For AgGaS2 (I-42d), the thickness of a film with (110) faces giving a band gap of 1.86 eV, with a tolerance of 0.01 eV, was searched for. The calculations were carried out at the PBE+D3(BJ) level using SIESTA. All structures had been relaxed previously, using r2SCAN. For this search, computations are limited to the settings 6, 8, 10 and 12 Å.

A first calculation was made at 10 Å, yielding 1.90 eV. The first value lies above the target. To establish which way to proceed, a second run was carried out at 8 Å. The result was 1.95 eV.

Since the change moved the result away from the target, the setting was taken to the other side, to 12 Å. It yielded 1.86 eV. The value of 1.86 eV at 12 Å satisfies the target. The search was ended after three runs.